For AlFe3 (Fm-3m), the pressure that gives a Fermi velocity of 2.32 ×10⁵ m/s, within 0.01 ×10⁵ m/s, is sought with PBEsol calculations in FLEUR. The search is limited to runs at 0, 2.5, 5 and 10 GPa.

The first run, at 10 GPa, gives 2.10 ×10⁵ m/s.

The first run sat at the edge of the settings and fell short. Only one side is left to try. 5 GPa comes next and yields 2.25 ×10⁵ m/s.

The last two runs, joined by a straight line, point to about 2.7 GPa. 2.5 GPa is the closest available and gives 2.31 ×10⁵ m/s.

The result lies within tolerance, and the search is complete after three runs.